Here I try to find, out of 14 crystals of three elements, one whose minimum direct gap is 2.0 eV within 0.2 eV. Each candidate is calculated separately with SCAN in GPAW. I used structures that had been relaxed beforehand with PBEsol.

Each candidate's mean atomic mass is known beforehand and appears below.

| candidate | structure | mean atomic mass (u) |
|---|---|---|
| HfSiC2 | P3m1 | 58 |
| ZrHfO4 | R-3m | 56 |
| Ga3In5Se8 | C2 | 88 |
| TiSiC2 | P-4m2 | 25 |
| TaNbN2 | Imm2 | 75 |
| ZrHfO4 | P-4m2 | 56 |
| AlBN2 | R3m | 16 |
| GePbO2 | Cmc2_1 | 78 |
| ZnHgSe2 | P3m1 | 106 |
| LaNbO4 | P-4m2 | 49 |
| Zn2CdS3 | I-4m2 | 57 |
| Li4SiO4 | P-1 | 13 |
| LiCuO2 | C2/m | 26 |
| LiCoO2 | R-3m | 24 |

For crystals of three elements, a higher mean atomic mass has mostly gone with a smaller minimum direct gap in earlier results, and this guided my choice.

I start with LaNbO4, whose minimum direct gap comes out at 2.5 eV. The result is too high. I move to a higher mean atomic mass and try Zn2CdS3 (57 u), which gives 2.1 eV. With this result, the search is complete. This is the crystal I was after.